The question here is at which share of Br replaced by I the band gap of CsRbBrCl (P4mm) comes to 4.44 eV, to within 0.05 eV. Calculations with r2SCAN in GPAW are used to find it. Before these calculations, the structures were relaxed with a different method, PBEsol. We are restricted here to a fixed set of settings, namely 0, 33.3, 66.7 and 100 %.

At 66.7 %, the first calculation yields 4.73 eV. The value is above the target. With only one run we cannot yet tell the direction, so we try 0 % next, which gives 5.40 eV. By a linear estimate through the last two runs, the target lies near 96 %. The run at 100 %, the nearest available setting, gives 4.44 eV. This value is close enough to the target, so the search is finished.